The search covers 12 crystals that contain scandium. Target: an effective electron mass of 0.315 mₑ, tolerance 0.060 mₑ. Each candidate is calculated separately with revTPSS in VASP. Before these calculations, all structures had been relaxed with r2SCAN. Band gap for each candidate, from earlier calculations:

```
candidate,structure,band gap (eV)
Sc2AlBiO6,R3,2.564
Sc3GaO6,R3,4.478
BaSrScNbO6,R3,3.008
ScGaIn2N4,C2/m,0.792
ScTaO4,I4_1/a,3.932
Sc2TaNbO8,P2,3.779
Sc2Ga2InN5,R3m,0.870
BaScNbPbO6,R3,2.887
Sc2Se3,Pnma,0.307
Sc2GaIn2N5,R-3m,1.626
YScIn2N4,C2/m,1.796
ScGa2InO6,P-3m1,2.275
```

Among crystals that contain scandium, band gap and effective electron mass mostly rise together in earlier results: a larger band gap goes with a larger effective electron mass. The search uses this. Starting with ScGaIn2N4, the calculated effective electron mass is 0.114 mₑ. The result is below the target, so the next candidate has a larger band gap: Sc2Ga2InN5, at 0.870 eV. It gives 0.338 mₑ. The target of 0.315 mₑ is met by this crystal, and the search stops here.